For NiPtSi2 (Pmc2_1), I need the strain along [010] under uniaxial stress that brings the density to 9.338 g/cm³, within 0.005 g/cm³. The runs use MACE-MPA-0 in MACE 0.3.16. The available settings are -2, -1, 0, +1 and +2 %, and nothing in between.

The first run, at +1 %, gives 9.361 g/cm³. I need to correct a value that is too high. Given that stretching a crystal usually lowers its density, the setting to try is +2 %. It yields 9.336 g/cm³. This result is within the tolerance, so no further runs are needed.